Calculations with B3LYP in the unnamed code are used to find the biaxial strain in the (001) plane that brings the minimum direct gap of K2SiF6 (Fm-3m) to 9.42 eV within 0.01 eV. The calculations were performed on structures that had been relaxed beforehand with PBE. Calculations are available only at the following settings: 0, +1, +2 and +3 %.

The search begins at 0 %, which gives 9.57 eV.

The opening run was placed at the end of the range and returned a value above the target. This leaves candidate settings on one side only. The run at +2 % follows and yields 9.42 eV. This satisfies the tolerance, and the search is concluded.